Searching crystals that contain aluminium for a target transverse speed of sound

We calculate the transverse speed of sound of 11 crystals that contain aluminium one by one with SevenNet-l3i5+D3(BJ) in SevenNet until one reaches 2.38 km/s within 0.07 km/s. Each candidate comes with a known mean atomic mass, collected in the table below.

| candidate | structure | mean atomic mass (u) |
|---|---|---|
| Al3In5As4P4 | Cm | 67.4 |
| AlGaAg2S4 | I-4 | 55.1 |
| Al2GaInSbAs3 | Cm | 73.1 |
| Sc3AlInN5 | Cm | 34.7 |
| Sc2AlGaS6 | Cm | 37.9 |
| Al3In2P5 | R3m | 46.5 |
| Y2AlGa3In2O12 | R3 | 41.8 |
| Al2AsP | P-4m2 | 40.0 |
| ScAlCu2O4 | C2/m | 32.9 |
| Mg2AlGa3O8 | R-3m | 29.5 |
| AlInCdO4 | R3m | 45.5 |

The choice follows a trend from earlier results for crystals that contain aluminium: where the mean atomic mass is higher, the transverse speed of sound is mostly lower.

For the first candidate, Al2GaInSbAs3, the calculation yields 2.29 km/s. This is too low, so we turn to a crystal with a lower mean atomic mass: AlGaAg2S4, with 55.1 u, which gives 1.81 km/s. For AlGaAg2S4, the result departs from the target despite the rule of thumb. The mean atomic mass alone does not determine the outcome. Since the result is too low, the next candidate has a lower mean atomic mass. We choose AlInCdO4 (45.5 u) and obtain 2.39 km/s. This crystal meets the target of 2.38 km/s, and the search stops.